## A search among crystals of three elements for a given effective electron mass

The following question is considered: which of 9 crystals of three elements has an effective electron mass of 0.12 mₑ, within 0.03 mₑ? The effective electron mass is obtained with PBE in GPAW 26.7.0, one candidate after another. All calculations were performed on structures that had been relaxed with PBEsol beforehand.

For each candidate, the band gap has already been calculated. The values are given below.

```json
[
  {"candidate": "Si3SnO8 (P-4)", "band gap (eV)": 3.93},
  {"candidate": "Ti2N2O (Cmc2_1)", "band gap (eV)": 2.17},
  {"candidate": "In4AsP3 (Amm2)", "band gap (eV)": 0.36},
  {"candidate": "PtSnS4 (Imma)", "band gap (eV)": 0.78},
  {"candidate": "Ge2Se3S (C2)", "band gap (eV)": 1.52},
  {"candidate": "ZrSi5N8 (Pm)", "band gap (eV)": 2.67},
  {"candidate": "Mg2TeS (P-4m2)", "band gap (eV)": 1.74},
  {"candidate": "Al2Ga3As5 (Imm2)", "band gap (eV)": 1.06},
  {"candidate": "Al3GaO6 (Cm)", "band gap (eV)": 3.92}
]
```

Among crystals of three elements, earlier results indicate that the effective electron mass is mostly larger where the band gap is larger. The candidates are selected with this in mind.

The first candidate is Ge2Se3S, for which an effective electron mass of 0.55 mₑ is obtained. The value is too high. The next candidate is therefore In4AsP3, whose band gap is smaller, at 0.36 eV, and for which 0.03 mₑ is obtained. A straight line through the last two results places the target at a band gap of about 0.56 eV. Of the candidates left, PtSnS4 comes nearest, with 0.78 eV, and it gives 0.46 mₑ. It is expected, on the evidence of the completed runs and of the search rule, that the wanted crystal has a band gap between 0.36 eV and 0.78 eV. No untried candidate is found in this interval, so the search ends here. Of the crystals computed, In4AsP3 came closest, with 0.03 mₑ.